# Tuning the band gap of Ga3As2P (P3m1) by biaxial strain in the (0001) plane

At which biaxial strain in the (0001) plane does Ga3As2P (P3m1) have a band gap of 0.483 eV? Tolerance 0.008 eV. Runs use PBE in the unnamed code. The available settings are 0, +0.5, +1 and +1.5 %. Nothing in between can be run.

At 0 % the value is 0.526 eV. The value from the first run was too high. That run was already at an end of the available settings. So the search moves to the one side left. Next is +0.5 %, with 0.484 eV. This is within the tolerance of the target. The search ends.